**Density of Al4Ga4PN7 (Cm) as a function of biaxial strain in the (010) plane**

At which biaxial strain in the (010) plane does the density of Al4Ga4PN7 (Cm) reach 4.33 g/cm³, within 0.01 g/cm³? We answer this with MACE-MPA-0+D3(BJ) calculations in MACE. Settings available for runs: -2.4, -1.2, 0, +1.2 and +2.4 %. Intermediate values are not covered.

The first run, at 0 %, gives 4.48 g/cm³.

Stretching a crystal usually lowers its density. With the value so far too high, the search continues at +2.4 %, which yields 4.33 g/cm³.

With this result inside the tolerance, the search is complete.